Using VASP 6.6.1 with r2SCAN, the maximum zone-centre phonon frequency without LO shift is calculated for candidates from 14 crystals that contain nitrogen, one at a time, until one reaches 551 cm⁻¹ within 10 cm⁻¹. Earlier calculations give the following values of mean nearest-neighbour distance for the candidates.

```
candidate   structure  mean nearest-neighbour distance (Å)
Sr2NCl           R-3m                                 2.75
Y2ScAlN4         P2/m                                 2.26
Sc2Al3InN6      P-3m1                                 2.12
Al4PN3           Amm2                                 1.96
Nb2CN          P4/mmm                                 2.22
InSbAsN          P3m1                                 2.35
TaMoN          P4/nmm                                 2.20
ThN         rock salt                                 2.58
Al2PN          Pmc2_1                                 2.02
CsN2           I4/mmm                                 1.80
Ca2MgAsN       P4/mmm                                 2.43
ScIn3N4         P-43m                                 2.13
Nb2N        CdI2 type                                 2.17
Sc3AlN4        I4/mmm                                 2.15
```

The choice is guided by earlier results for crystals that contain nitrogen, in which a larger mean nearest-neighbour distance usually accompanies a lower maximum zone-centre phonon frequency without LO shift. A first calculation, for Al2PN, returns 673 cm⁻¹. This is too high, so a crystal with a larger mean nearest-neighbour distance comes next: Sc2Al3InN6, whose mean nearest-neighbour distance is 2.12 Å. It gives 759 cm⁻¹. Contrary to expectation, Sc2Al3InN6 takes the value further from the target, which shows that the mean nearest-neighbour distance does not determine everything. The search goes on. Since the result is above the target, Y2ScAlN4 is chosen next for its larger mean nearest-neighbour distance of 2.26 Å. Its result is 656 cm⁻¹. Drawing a straight line through the two latest results gives a mean nearest-neighbour distance of about 2.40 Å. Ca2MgAsN, with 2.43 Å, is the nearest of those remaining and gives 554 cm⁻¹. The result is within tolerance of the target, which identifies this as the crystal sought.